## The biaxial strain in the (11-20) plane at which GeSnTeSe (R3m) reaches a given density

For GeSnTeSe (R3m), the density should be 5.745 g/cm³, within 0.009 g/cm³. Which biaxial strain in the (11-20) plane gives this? PBE calculations in CP2K are used to find out. We can run the calculation at -1, -0.5, 0, +0.5 and +1 % only.

We begin at 0 % and get 5.770 g/cm³.

The current value is too high. Physics tells us that stretching a crystal usually lowers its density. This points to +0.5 %, which gives 5.726 g/cm³.

The target 5.745 g/cm³ lies between the results for 0 % and +0.5 %. Neither result is within the tolerance. The closest is +0.5 %, with 5.726 g/cm³. A straight line between the two results reaches the target at about +0.28 %.